The aim here is to identify, among 11 crystals of three elements, a crystal whose maximum zone-centre phonon frequency without LO shift equals 379.6 cm⁻¹ within 10.0 cm⁻¹. Candidates are calculated one after another with PET-OMat-S in UPET.

The following table lists the candidates together with their known mean atomic mass.

```
candidate             mean atomic mass (u)
CoNiPd (P3m1)                           75
NiCuRh (Fmm2)                           75
V6WN7 (R-3)                             42
Co2PCl (P-4m2)                          46
TaV2W (Heusler)                        117
WMoSi (half-Heusler)                   103
ZrWSe8 (P422)                           91
ZnBi3N (Pm-3m)                         141
Mg3ZnO4 (C2/m)                          25
Al3Cu3Ag2 (C2/m)                        61
TiNbN2 (P3m1)                           42
```

For crystals of three elements, earlier results suggest that a higher mean atomic mass usually accompanies a lower maximum zone-centre phonon frequency without LO shift, and the candidates are chosen with this in mind.

The first calculation, for CoNiPd, gives a maximum zone-centre phonon frequency without LO shift of 270.7 cm⁻¹. The result lies below the target. A candidate with a lower mean atomic mass is therefore selected, namely Al3Cu3Ag2, at 61 u, and its calculation yields 308.6 cm⁻¹. This result is too low, so a crystal with a lower mean atomic mass is taken next: Co2PCl, with a mean atomic mass of 46 u. It gives 382.1 cm⁻¹. The result matches the target of 379.6 cm⁻¹, so this crystal is the one sought.